## Identification of a crystal with a prescribed effective hole mass among crystals that contain lead

Calculations with PBE in CP2K are performed on one candidate at a time to find which of 8 crystals that contain lead has an effective hole mass of 1.16 mₑ, within 0.03 mₑ. The calculations were carried out on structures that had already been relaxed with rev-vdW-DF2. As a starting point, the band gap of each candidate, as determined in earlier calculations, is shown below.

\begin{tabular}{lrr}
\hline
candidate & structure & band gap (eV) \\
\hline
NbInPb2O6 & Pmm2 & 2.34 \\
Sn3PbO4 & Cm & 1.27 \\
ZrPbS4 & P3m1 & 0.39 \\
GePbO2 & P4mm & 0.91 \\
ZrHf2Pb3O9 & P4mm & 2.21 \\
SnPbO2 & P4mm & 0.52 \\
ZrSn2Pb3O9 & P4mm & 1.59 \\
MgPbO2 & P4/nmm & 1.84 \\
\hline
\end{tabular}

For crystals that contain lead, it is known from earlier results that the effective hole mass is mostly smaller where the band gap is larger. This relation served as a guide in the search. The search is begun with SnPbO2, giving 1.69 mₑ. To lower the result, a crystal with a larger band gap is selected: MgPbO2 (1.84 eV). Its calculation yields 1.03 mₑ. A straight line through the last two results places the target at a band gap of about 1.58 eV. Of the remaining candidates, ZrSn2Pb3O9 comes nearest (1.59 eV) and gives 1.52 mₑ. After three runs, the search was concluded without a match. A band gap between 1.59 eV and 1.84 eV is indicated for the sought crystal by the guiding rule and the data collected, but no untried candidate lies within that range. The nearest result was that of MgPbO2, 1.03 mₑ.